We searched for the biaxial strain in the (100) plane that brought the mean nearest-neighbour distance of AlNi2As (Pmc2_1) to 2.384 Å, within 0.001 Å, using PW91 calculations performed with SIESTA 5.4.2. The grid of settings comprised 0, +1, +2 and +3 % only.

The first run, at 0 %, gave 2.374 Å.

The value obtained so far was too low. Since stretching a crystal usually moves its atoms apart, the next run used +2 %, which gave 2.385 Å. This lay close enough to the target of 2.384 Å, and the search stopped after two runs.